We want to find the biaxial strain in the (10-10) plane at which ScInO3 (R3c) has an in-plane stress of 2.583 GPa, within 0.300 GPa. To find it, we use calculations with MACE-MPA-0, carried out in MACE 0.3.16. Calculations are available only at the following settings: -1, -0.5, +0.5 and +1 %.

The first run, at −0.5 %, gives −1.282 GPa. The value so far is too low. Since more stretching needs more tensile stress, the next setting should lie on the side this indicates, so we try +0.5 %. It gives 1.255 GPa. If we draw a straight line through the last two results, it meets the target near +1.02 %. We run at +1 %, the closest setting available, and obtain 2.482 GPa. With this, the target of 2.583 GPa is met within the tolerance, and the search is complete.